# Biaxial strain in the (010) plane as a route to a target volume per atom in TiNbVMoSi4 (Pmm2)

The question is at which biaxial strain in the (010) plane the volume per atom of TiNbVMoSi4 (Pmm2) reaches 14.34 Å³, within 0.04 Å³. Calculations with LDA in SIESTA 5.4.2 answer it. Calculations are available only at -2.4, -1.2, 0, +1.2 and +2.4 %, so the answer must be chosen from these settings.

The search begins at 0 % with a value of 14.17 Å³. It is known that stretching a crystal usually gives it more volume. The present value is too low, so the search moves to +2.4 % and obtains 14.50 Å³. A linear estimate from the last two results puts the target at about +1.2 %, so the run is made at +1.2 %, the closest setting available, and gives 14.34 Å³. This meets the target of 14.34 Å³ within the tolerance, and no further runs are needed.